The aim here is to find the strain along [0001] under uniaxial stress at which the band gap of GaS (R3m) reaches 1.688 eV, within 0.010 eV. Calculations with PBE in GPAW 26.7.0 provide the answer. Before these calculations, the crystal structures had been relaxed with a different method, PBE+D3(BJ). Runs are available at 0, +1.2, +2.4 and +3.6 % and at no other settings.

The search begins at 0 %, where the result is 1.507 eV. Since the opening run was already at an extreme setting and fell short, the search could only move in one direction from there. It turned next to +1.2 %, which yields 1.601 eV.

Fitting a straight line to the last two points puts the target near +2.3 %. At +2.4 %, the nearest setting available, the result is 1.691 eV. That falls inside the tolerance, which brings the search to a close.